**Sr2TiSnO6 (P4/mmm): finding the pressure that gives a chosen density**

We seek the pressure at which the density of Sr2TiSnO6 (P4/mmm) comes to 5.705 g/cm³, within 0.010 g/cm³. Each run is a calculation with LAK in VASP 6.6.1. Calculations can be run only at the settings 0, 2, 4 and 8 GPa.

At 0 GPa, the calculation yields 5.619 g/cm³.
The value so far is too low. It is known that pressure raises the density. The next setting is therefore 2 GPa, on the side this points to. It gives 5.682 g/cm³.
The direction was right, but the step was too short. At 4 GPa, further along, the value is 5.742 g/cm³.
The results for 2 GPa and 4 GPa enclose the target of 5.705 g/cm³. These two settings are adjacent among those available. Neither is close enough to the target. The better of the pair is 2 GPa, at 5.682 g/cm³. A straight line through both results crosses the target at roughly 2.8 GPa.